The aim is to find, among 14 crystals of space group P4mm that contain boron, one with a density of 13.985 g/cm³ to within 0.500 g/cm³. I compute the density for one candidate at a time using MACE-MPA-0 in MACE. For guidance, the table below gives the known mean atomic mass of each candidate.

```
candidate    mean atomic mass (u)
Hf2Pt3Ir3B2                154.05
YB5C                        22.14
LuFeBC                      63.41
ScCoBC                      31.68
Hf2Co3Pt3B2                114.06
SmB5P                       33.63
ScMnBC                      30.68
ZrFeBC                      42.47
LaB5P                       31.99
LaB5C                       29.28
YFeBC                       41.89
Hf2Pt3Rh3B2                127.26
Ta2Pt3Ir3B2                154.54
YSc4BN6                     30.30
```

Earlier results for crystals of space group P4mm that contain boron show that those with a higher mean atomic mass mostly have a higher density. I use this trend to guide the choice of the next candidate.

1. I begin with SmB5P and find a density of 4.703 g/cm³.
2. Since the value is too low, the next candidate should have a higher mean atomic mass. I take Hf2Pt3Rh3B2 (127.26 u), which yields 14.125 g/cm³.

I therefore take this crystal as the one I was looking for, since its result meets the target within the tolerance. In total I made two runs.